# ZnS (P6_3mc): strain along [0001] under uniaxial stress for a specified minimum direct gap

This search finds the strain along [0001] under uniaxial stress for which ZnS (P6_3mc) reaches a minimum direct gap of 2.872 eV, with a tolerance of 0.010 eV. Runs use HSE06@PBE in GPAW. Crystal structures were relaxed beforehand with PBE. Permitted settings for the runs are 0, +1.5, +3 and +4.5 %. Intermediate values are not available.

At 0 %, the result is 3.170 eV. The first run already used a setting at the end of the range, and its value came out too high. That leaves only the settings on one side of it, so the next run uses +1.5 %. It gives 3.083 eV. From a straight line through the last two points, the target lies near +5.1 %. At +4.5 %, the nearest setting, the result is 2.871 eV. The target is met within the tolerance, which ends the search.